At which pressure does the static permittivity of MgS (rock salt) come to 10.38, within 0.20? We answer this with r2SCAN+D3(BJ)-ATM calculations in the unnamed plane-wave code. The settings we can compute are limited to 0, 2.5, 5 and 10 GPa.

The first run, at 0 GPa, gives 13.74.

A first run at the outermost setting gave a value that was too high. The only way to go from there is toward the other end, so we tried 2.5 GPa next and got 12.54.

Following a straight line through the last two runs, the target falls at about 7.0 GPa. So the next run is at 5 GPa, the nearest available setting, giving 11.67.

A straight line through the last two runs reaches the target at about 8.7 GPa. The nearest available setting is 10 GPa, which gives 10.49.

That is inside the tolerance for a target of 10.38, so we stop after four runs.

Here is a summary of all the runs above, listed in the order we ran them.

| pressure (GPa) | static relative permittivity |
|---|---|
| 0 | 13.74 |
| 2.5 | 12.54 |
| 5 | 11.67 |
| 10 | 10.49 |